The question is at which biaxial strain in the (001) plane the minimum direct gap of AlB2N3 (P-4m2) reaches 3.089 eV, within 0.008 eV. I answered it with PBEsol+D3(BJ) calculations in SIESTA 5.4.2. The structures were relaxed beforehand with HSE06, not with the method used for these values. My runs are limited to 0, +0.5, +1 and +1.5 %, with nothing in between.

I started at 0 % and got 3.245 eV. With the first run placed at one end of the range of settings and its result too high, all remaining candidates lie on a single side. Among them, +1 % comes next, and it gives 3.161 eV. The straight line through the last two results hits the target around +1.86 %. The closest setting is +1.5 %, and that gives 3.090 eV. This is close enough to 3.089 eV, so no further runs were needed.